Target: a heat capacity at 300 K of 22.6 J/(K·mol of atoms), within 0.2 J/(K·mol of atoms). The candidates are 12 crystals of space group I-42d. Their heat capacity at 300 K is calculated one by one with PET-OMAD-S in UPET 0.3.1. Earlier calculations supply the mean nearest-neighbour distance. The table gives it for every candidate.

\begin{tabular}{lr}
\hline
candidate & mean nearest-neighbour distance (Å) \\
\hline
Ga2AsP & 2.381 \\
LiPN2 & 1.756 \\
AlCuSe2 & 2.396 \\
LiInTe2 & 2.743 \\
Be2TeSe & 2.285 \\
AlCuS2 & 2.269 \\
GaCuSe2 & 2.394 \\
Cd2TeSe & 2.685 \\
AlAgTe2 & 2.663 \\
GeO2 & 1.754 \\
LiAlTe2 & 2.651 \\
LiGaTe2 & 2.649 \\
\hline
\end{tabular}

Earlier results for crystals of space group I-42d show a trend. Those with a larger mean nearest-neighbour distance mostly have a higher heat capacity at 300 K. This guides the choice. The rule applies only to crystals of space group I-42d.

AlAgTe2 is calculated first. Its heat capacity at 300 K is 23.7 J/(K·mol of atoms).

The result is too high. Next comes LiGaTe2, with a smaller mean nearest-neighbour distance of 2.649 Å. Its value is 23.6 J/(K·mol of atoms).

Too high. The next pick is AlCuSe2, whose mean nearest-neighbour distance is smaller, at 2.396 Å. The result is 23.1 J/(K·mol of atoms).

This lies above the target. The search moves to a smaller mean nearest-neighbour distance. The candidate is Ga2AsP (2.381 Å), and it gives 22.7 J/(K·mol of atoms).

This crystal is the one sought. The search ends.